### Finding a suitable Debye temperature among crystals of space group P4/mmm

One by one, 14 crystals of space group P4/mmm are calculated with SevenNet-0+D3(BJ) in SevenNet 0.13.0, with the goal of finding a Debye temperature of 464.70 K within 7.00 K.

Each candidate's mean atomic mass, known beforehand, appears in the table below.

| candidate | mean atomic mass (u) |
|---|---|
| LiSn2BiO6 | 55 |
| Sr2TaInO6 | 57 |
| Ba3Zr2HfO9 | 61 |
| YScN2 | 40 |
| NaSn2BiO6 | 57 |
| Ba3HfSn2O9 | 65 |
| ZrAl2PbO6 | 45 |
| SrCaHf2O6 | 58 |
| KLaSn2O6 | 51 |
| BaHfSO2 | 76 |
| NaHf2BiO6 | 68 |
| Ba2TiPbO6 | 63 |
| Ba2TaAlO6 | 58 |
| LiTi2BiO6 | 41 |

Among crystals of space group P4/mmm, a higher mean atomic mass has mostly gone together with a lower Debye temperature in earlier results, and the search makes use of this.

We begin with LiTi2BiO6, for which the calculation gives 511.58 K.

Being above the target, this result leads us to KLaSn2O6, which has a higher mean atomic mass of 51 u. The calculation returns 482.22 K.

Since the value is too high, we move to a crystal with a higher mean atomic mass, namely LiSn2BiO6 at 55 u. Its result is 464.67 K.

That crystal meets the target within the tolerance, so the search concludes here, having taken three runs.